**Locating the pressure that yields a desired median optical transition energy for Rb2KNb3O9 (P3m1)**

Using VASP 6.6.1 with HSE06, we search for the pressure that brings the median optical transition energy of Rb2KNb3O9 (P3m1) to 9.36 eV within 0.01 eV. Calculations are available only at 0, 3, 6 and 12 GPa.

The first run, at 0 GPa, gives 9.46 eV. The opening run at the edge of the range produced a value that is too high. With one side excluded, the search continues at 3 GPa, which yields 9.43 eV. Linear estimation from the two latest runs gives about 10.0 GPa. The nearest available setting is 12 GPa, which returns 9.21 eV. The last two results, joined by a straight line, meet the target at roughly 5.9 GPa. At 6 GPa, the nearest setting, the calculation yields 9.36 eV. The run at 6 GPa gives 9.36 eV, which meets the target of 9.36 eV after four runs.